The question considered here is the share of Ga replaced by Al at which Ga2PN (P4/mmm) attains a volume per atom of 13.11 Å³, with a tolerance of 0.05 Å³. Calculations with r2SCAN, carried out in the unnamed plane-wave code, are used to answer it. Calculations are available only at 0, 25, 50, 75 and 100 %.

Starting at 75 %, the calculation gives 12.67 Å³. The value is too low, and one run alone does not indicate the direction of change. A second run at 25 % is therefore made, giving 13.08 Å³. The value is thus close enough to the target of 13.11 Å³, and the search concludes.